Biaxial strain in the (0001) plane as a means of setting the maximum zone-centre phonon frequency without LO shift of BN (wurtzite)

The aim here is to find the biaxial strain in the (0001) plane for which BN (wurtzite) has a maximum zone-centre phonon frequency without LO shift of 1156 cm⁻¹, within 4 cm⁻¹, using PET-OMAD-S calculations in UPET. Runs are limited to -2.4, -1.2, 0, +1.2 and +2.4 %, and no intermediate settings are available.

The first run, at +1.2 %, gives 1106 cm⁻¹. Because this is below the target and one run cannot show the trend, a second run at 0 % is needed. It yields 1130 cm⁻¹. The last two results define a straight line that meets the target at about -1.3 %. At -1.2 %, the nearest setting available, the value is 1144 cm⁻¹. A linear estimate from the last two results places the target near -2.2 %. We therefore run at -2.4 %, the closest available setting, and obtain 1155 cm⁻¹. The result is within the tolerance of the target value, so no further runs are needed.